The lattice thermal conductivity at 300 K of crystals of space group I-4m2: a search for a set value

We search among 9 crystals of space group I-4m2 for one with a lattice thermal conductivity at 300 K of 13.21 W/(m K). A difference of 0.50 W/(m K) is allowed. Each candidate is calculated in turn with PBEsol in VASP. Each candidate's mean atomic mass is known in advance. It is listed below.

```
candidate	mean atomic mass (u)
NbAlO4	31
ZnCd2Se3	88
Mg2Zn3SeS4	45
Ga2InBi2As	125
Zn2HgTe3	119
Ga2InSb2As	95
Al2InP2N	41
AlIn2AsP2	66
Hg3TeS2	132
```

Earlier results for crystals of space group I-4m2 show a pattern. Those with a higher mean atomic mass mostly have a lower lattice thermal conductivity at 300 K. We use this to choose the next candidate.

Our first choice is Hg3TeS2. The calculated lattice thermal conductivity at 300 K is 0.57 W/(m K). The value is below the target. Next comes Mg2Zn3SeS4, whose mean atomic mass is lower at 45 u. The result is 11.31 W/(m K). This is too low. So we pick a crystal with a lower mean atomic mass: NbAlO4, with 31 u. It gives 14.36 W/(m K). A linear estimate through the two most recent results gives a mean atomic mass of about 36 u. Of the candidates still available, Al2InP2N lies nearest at 41 u, and its result is 13.92 W/(m K). No crystal was found. The wanted mean atomic mass lies between 41 u and 45 u, judging by the results and the rule that guided the search. The untried candidates all fall outside this range. The closest was Al2InP2N, with 13.92 W/(m K).